## Looking among crystals that contain manganese for a set net spin moment per atom

Aim: among 8 crystals that contain manganese, find one with a net spin moment per atom of 1.08 μB, within 0.03 μB. Candidates are calculated one by one with HISS in the unnamed plane-wave code. Earlier calculations give the volume per atom of each candidate, as listed below.

| candidate | structure | volume per atom (Å³) |
|---|---|---|
| MnCd2Re5Ge4 | Cmmm | 17.80 |
| KNaMnCl6 | P312 | 28.87 |
| Mn3Cd2Re3Ge4 | Cmmm | 17.97 |
| KLiMnCl6 | P312 | 26.50 |
| MnAlCu2 | Heusler | 13.71 |
| KMnAgCl6 | P312 | 28.75 |
| MnRu5Sn6 | C2/m | 19.48 |
| MnO | wurtzite | 13.61 |

Among crystals that contain manganese, a larger volume per atom has mostly gone with a smaller net spin moment per atom in earlier results. The search uses this as a guide, within crystals that contain manganese.

The search starts with MnRu5Sn6, whose net spin moment per atom comes out at 0.64 μB.

Since the value is too low, MnCd2Re5Ge4 is chosen for its smaller volume per atom of 17.80 Å³. Its result is 0.28 μB.

Against the rule of thumb, MnCd2Re5Ge4 ends up further from the target. Clearly volume per atom is not the only factor. The search goes on. Since the value is too low, MnO is chosen for its smaller volume per atom of 13.61 Å³. Its result is 2.50 μB.

Above the target, so the search moves to a larger volume per atom. MnAlCu2, with 13.71 Å³, gives 1.09 μB.

That result meets the target of 1.08 μB, and the search stops after four runs.